Using MACE 0.3.16 with MACE-MPA-0, the workflow calculates the volume per atom of 9 crystals that contain sulfur one by one until it finds a value of 14.0 Å³, within 0.5 Å³. For all candidates the mean atomic mass is known in advance, as the following table shows.

```
candidate    structure  mean atomic mass (u)
Mg3TeSeS          Imm2                 51.92
KLiTa2S6          Cmmm                 60.03
ZnCd2S3          I-4m2                 64.40
LiVS2            P-3m1                 30.50
BeCu3S4          P-43m                 40.99
CsCuH4SO5           Cm                 26.05
Mg2SeS           P-4m2                 39.91
MgZn2CdS4         P3m1                 49.46
Cd8Te3Se2S3         Pm                 96.01
```

Earlier results for crystals that contain sulfur indicate that a higher mean atomic mass mostly goes with a larger volume per atom, and the workflow uses this to choose among the candidates.

Beginning with ZnCd2S3, the workflow obtains a volume per atom of 24.1 Å³. With the last result too high, LiVS2 is chosen next for its lower mean atomic mass of 30.50 u. Its calculation gives 15.4 Å³. This is too high, so the next candidate should have a lower mean atomic mass. The choice is CsCuH4SO5, whose mean atomic mass is 26.05 u, and it gives 14.0 Å³. With this value the crystal meets the requirement, and no further candidates need to be calculated.